Among 12 crystals that contain silicon, one is sought whose band gap equals 4.979 eV within 0.200 eV. The candidates are calculated one after the other with WC in GPAW.

Earlier calculations give the following values of mean nearest-neighbour distance for the candidates.

| candidate | structure | mean nearest-neighbour distance (Å) |
|---|---|---|
| Ni2SiGe | P2_1/m | 2.2953 |
| SiN2 | Pa-3 | 1.6067 |
| SiSe2 | rutile | 2.4183 |
| SiGe | P-6m2 | 2.3986 |
| ZrSiO4 | F-43m | 1.6858 |
| SiGeSn2C4 | P-4m2 | 2.0150 |
| CoSi | P2_13 | 2.3071 |
| VFe2Si | Heusler | 2.4188 |
| InSiCN | P3m1 | 1.8989 |
| Si3Ge | P2_1/m | 2.3647 |
| Si3Pb | R3m | 2.4268 |
| SiC | P6_3mc | 1.8872 |

The choice is guided by earlier results for crystals that contain silicon: where the mean nearest-neighbour distance is larger, the band gap mostly takes a smaller value.

The first candidate is VFe2Si, whose band gap comes out as 0.000 eV.

The result lies below the target. The next choice is therefore SiN2, whose mean nearest-neighbour distance of 1.6067 Å is smaller. Its result is 5.111 eV.

This crystal therefore satisfies the condition, and the search ends after two runs.